Using PBE+D3(BJ) in VASP, the volume per atom of AlBPN (P-6m2) is calculated at several values of the pressure until it comes to 14.38 Å³, within 0.08 Å³. The calculations are limited to 0, 1, 2 and 4 GPa, and no other settings are possible.

We start at 2 GPa and obtain 13.98 Å³. So far the result is too low. From physics we know that pressure lowers the volume per atom. Following that, the next run is at 0 GPa, which gives 14.96 Å³.

A straight line through the last two runs reaches the target at about 1.2 GPa. The nearest available setting is 1 GPa, which gives 14.40 Å³. That is close enough to the target 14.38 Å³, and the search ends after three runs.